Finding the biaxial strain in the (001) plane that gives ScNbSi2O8 (I-4m2) a target mean nearest-neighbour distance

Using PBE in GPAW, we seek the biaxial strain in the (001) plane for which the mean nearest-neighbour distance of ScNbSi2O8 (I-4m2) comes to 1.7430 Å, allowing a tolerance of 0.0010 Å. Runs were possible at 0, +1.2, +2.4 and +3.6 % and at no other settings, which limits the question to these points.

The search opens with a run at 0 %, which gives 1.7197 Å. The value so far was too low. Because stretching a crystal usually moves its atoms apart, the next run used +2.4 %, which gave 1.7351 Å. A linear estimate from the last two runs points to about +3.6 %, so we run at +3.6 %, the closest available setting, and obtain 1.7428 Å. The value is therefore acceptable, and the search concludes after three runs in total.